Cu2ZnSnSe4 (I-42m): adjusting biaxial strain in the (001) plane to reach a target mean nearest-neighbour distance

The aim is to find the biaxial strain in the (001) plane at which Cu2ZnSnSe4 (I-42m) has a mean nearest-neighbour distance of 2.411 Å, to within 0.001 Å. The runs use PBEsol in VASP 6.6.1. We can only run the calculations at -1.6, -0.8, 0, +0.8 and +1.6 %.

The first run, at 0 %, gives 2.420 Å.

Because stretching a crystal usually moves its atoms apart and the current value is too high, the next setting to try is -1.6 %. This yields 2.411 Å. That is within the tolerance, and the search ends after two runs.